**Determination of the biaxial strain in the (001) plane that gives V (bcc) a prescribed strain normal to the plane**

This entry determines the biaxial strain in the (001) plane at which V (bcc) attains a strain normal to the plane of -0.5 %, within a tolerance of 0.1 %. The calculations use PBE and were run in VASP. Only the settings -1, -0.5, +0.5 and +1 % are accessible to calculation.

The search begins at -1 %, where the value obtained is 1.2 %.

The next run uses +0.5 % and gives -0.6 %. This setting was chosen because the value so far was too high, and a crystal that is stretched in a plane usually gets thinner across it. It agrees with the target of -0.5 % within the tolerance, which concludes the search.